Calculations with PBE, carried out in VASP, were used to determine the thickness of a film with (110) faces at which the minimum direct gap of BaSrO2 (P4/mmm) equals 1.85 eV within 0.02 eV. Calculations are available only at the following settings: 5.4, 8.2, 10.9 and 13.6 Å.

The first run, at 5.4 Å, gives 1.62 eV.

A value that is too low at the outermost setting leaves only one direction open. This was the outcome of the first run, and the search continued with 8.2 Å, which gave 1.84 eV. With 1.84 eV at 8.2 Å, the target of 1.85 eV is met. In total, two runs were required.